This section determines the thickness of a film with (11-20) faces at which the ionisation energy of AlInAsP (P3m1) equals 5.7 eV to within 0.1 eV, using rev-vdW-DF2 calculations in CP2K. The crystal structures used here had previously been relaxed with PBE. Calculations can be carried out only at 4.1, 6.2, 8.2 and 10.3 Å.

The initial run is made at 6.2 Å and yields 5.5 eV.

This is below the target. To establish which way the value changes, a second run is made at 8.2 Å, with the result 5.4 eV.

The last step went in the wrong direction, so the next run is made at 4.1 Å, on the other side. It gives 5.7 eV.

The target, 5.7 eV, is thus reached within the tolerance after three runs.